## Finding the strain along [11-20] under uniaxial stress that gives InAg (WC type) a chosen Fermi velocity

At which strain along [11-20] under uniaxial stress does InAg (WC type) reach a Fermi velocity of 11.501 ×10⁵ m/s, within 0.030 ×10⁵ m/s? We determine this by LDA calculations with CP2K. The runs can only be carried out at the following settings: -2, -1, 0, +1 and +2 %.

The starting point is 0 %, with a result of 11.414 ×10⁵ m/s. Too low. To learn the direction, we make a second run at -2 %, which yields 11.755 ×10⁵ m/s. The runs at -2 % and 0 % lie on either side of the target. A run at -1 %, between them, gives 11.556 ×10⁵ m/s. The search ends without a match. The settings -1 % and 0 % are neighbours, and the target of 11.501 ×10⁵ m/s lies between their results, but neither result is within the tolerance. The closer of the two is -1 %, with 11.556 ×10⁵ m/s. A straight line between the two results reaches the target at about -0.6 %.